Among 11 crystals of space group Cc, one is sought whose formation energy equals -0.33 eV/atom within 0.06 eV/atom. The candidates are calculated one after the other with PBEsol in VASP. The volume per atom of each candidate is known from earlier calculations and is listed below.

```json
[
  {"candidate": "ZrSi3Ge2N8", "volume per atom (Å³)": 12.2},
  {"candidate": "GaCuSeS", "volume per atom (Å³)": 19.8},
  {"candidate": "GaAl3As4", "volume per atom (Å³)": 22.9},
  {"candidate": "Al2Te3", "volume per atom (Å³)": 31.3},
  {"candidate": "Sr2SeSO2", "volume per atom (Å³)": 20.9},
  {"candidate": "Cd4GeS6", "volume per atom (Å³)": 23.1},
  {"candidate": "Cu2HgPbSeS3", "volume per atom (Å³)": 22.4},
  {"candidate": "LiNbSO2", "volume per atom (Å³)": 13.2},
  {"candidate": "TiGeN2O", "volume per atom (Å³)": 15.4},
  {"candidate": "BaPCl", "volume per atom (Å³)": 29.5},
  {"candidate": "SiGeSb2O", "volume per atom (Å³)": 23.7}
]
```

The choice is guided by earlier results for crystals of space group Cc: where the volume per atom is larger, the formation energy is mostly higher as well.

The search begins with BaPCl. Its formation energy is calculated to be -1.05 eV/atom. To raise the result, the search moves to a larger volume per atom: Al2Te3, with 31.3 Å³, gives -0.37 eV/atom. As this agrees with the target value of -0.33 eV/atom within the tolerance, this crystal is the one sought.